Which of 11 crystals that contain tantalum comes to a volume per atom of 20.539 Å³, within 0.300 Å³, is found by calculating the candidates one after another with PBE+D3(BJ) in VASP. We already know the mean atomic mass of all candidates. The table lists it.

```json
[
  {"candidate": "TaRe2SnSe3S5", "structure": "P3m1", "mean atomic mass (u)": 89.1},
  {"candidate": "TaMoSe4", "structure": "P-3m1", "mean atomic mass (u)": 98.8},
  {"candidate": "TaPtAs2I2", "structure": "Pm", "mean atomic mass (u)": 129.9},
  {"candidate": "TaNb3Se4S4", "structure": "P3m1", "mean atomic mass (u)": 75.3},
  {"candidate": "Ta2Te3Se", "structure": "P3m1", "mean atomic mass (u)": 137.3},
  {"candidate": "Ta2GaBiSe8", "structure": "P2", "mean atomic mass (u)": 106.0},
  {"candidate": "TaSbF8", "structure": "Cmmm", "mean atomic mass (u)": 45.5},
  {"candidate": "TaSbP2I2", "structure": "P-6m2", "mean atomic mass (u)": 103.1},
  {"candidate": "TaW3TeS7", "structure": "Cm", "mean atomic mass (u)": 90.4},
  {"candidate": "TaPt3Se6S2", "structure": "Pm", "mean atomic mass (u)": 108.7},
  {"candidate": "ZrHfTa2S8", "structure": "P2/m", "mean atomic mass (u)": 74.0}
]
```

Earlier results for crystals that contain tantalum show that those with a higher mean atomic mass mostly have a larger volume per atom as well. This trend guides the choice among the candidates.

1. The first candidate is TaRe2SnSe3S5, whose volume per atom comes out at 19.772 Å³.
2. This is too low, so the next candidate should have a higher mean atomic mass: TaMoSe4, with 98.8 u. It gives 20.565 Å³.

This result is within the tolerance, and so this crystal is the answer to the search.